Which share of Ag replaced by Cu gives AgBr (zinc blende) a bulk modulus of 35 GPa, within 1 GPa? To find out, we calculate the bulk modulus with PET-MAD-S 1.6 in UPET 0.3.1 at several settings. We can carry out runs at 25, 50, 75 and 100 % and at no other settings.

We begin at 100 % and obtain 53 GPa. An extreme setting was used first, and it produced a value above what we want. The search can only go one way from there. The next run, with 75 %, gives 46 GPa. Drawing a straight line through the last two results, we expect the target at roughly 36 %. We run at 25 %, the closest available setting, and obtain 35 GPa. That is close enough to the target of 35 GPa, so we stop.